**Screening crystals that contain germanium for a target minimum direct gap**

Our question: which of 12 crystals that contain germanium has a minimum direct gap of 3.0 eV, within 0.1 eV? We calculate the minimum direct gap for one candidate at a time, with PBE in VASP.

We already know the formation energy of every candidate from earlier calculations. Here they are.

| candidate | formation energy (eV/atom) |
|---|---|
| Ti2CdGeO6 (R3) | −2.24 |
| MgGeO2 (Cmc2_1) | −1.72 |
| HfGeO4 (Pnc2) | −2.53 |
| Ge3Pb2C5 (C2) | 0.85 |
| ZrZn4Si2GeN8 (P1) | −0.62 |
| TiGe3O8 (C2/m) | −1.95 |
| GeSn2Te2Se (P3m1) | −0.26 |
| In2SiGeO7 (Cm) | −1.93 |
| GeSnN2 (P2_1/c) | 0.10 |
| Hf3Ge3N8 (Imm2) | −0.66 |
| SiGeCO6 (P2) | −1.67 |
| Mg2TiGeS6 (R3) | −0.94 |

We can use a trend seen in crystals that contain germanium. Those with a higher formation energy mostly have a smaller minimum direct gap.

1. The first candidate is ZrZn4Si2GeN8. Its minimum direct gap comes out at 2.7 eV.
2. With the result below the target, the search moved to Mg2TiGeS6, whose formation energy is lower at −0.94 eV/atom, and obtained 0.4 eV.
3. Mg2TiGeS6 did not behave as the rule of thumb predicts. Its result lies further from the target. So more than the formation energy is at play. On to the next step. Since the value is too low, a crystal with a lower formation energy is chosen next. This is HfGeO4, with −2.53 eV/atom, and it gives 3.0 eV.

This crystal meets the target, 3.0 eV, and we stop after three runs.